Finding the biaxial strain in the (0001) plane that gives Sb (R-3m) the wanted mean nearest-neighbour distance

The question is at which biaxial strain in the (0001) plane the mean nearest-neighbour distance of Sb (R-3m) reaches 2.9332 Å, within 0.0020 Å. We answer it with PBEsol calculations in VASP. Runs exist for -2.4, -1.2, 0, +1.2 and +2.4 %. Those are the only settings we can pick from.

Starting at +2.4 %, the result is 2.9622 Å. The current value is too high. It is known that stretching a crystal usually moves its atoms apart. Following that, the next setting is +1.2 %, with a result of 2.9470 Å. Using a straight line through the two latest runs, we'd expect the target at about +0.1 %. We run the nearest setting, 0 %, and get 2.9329 Å. So the result falls within the tolerance, and the search is finished after three runs.